# On the pressure required for a prescribed change in volume per atom of MgCN2 (R-3m)

We determine the pressure at which the change in volume per atom of MgCN2 (R-3m) reaches -9.64 % to within 0.40 %, using r2SCAN calculations performed with GPAW. The set of settings at which runs were possible comprises 4, 8, 12 and 16 GPa and no others.

A first calculation is made at 16 GPa, giving -11.84 %. A result that is too low at the outermost setting leaves only one direction open. The subsequent run therefore used 12 GPa, for which the value was -9.50 %. The value thus meets the target of -9.64 % within the stated tolerance, and the search ends here after two runs.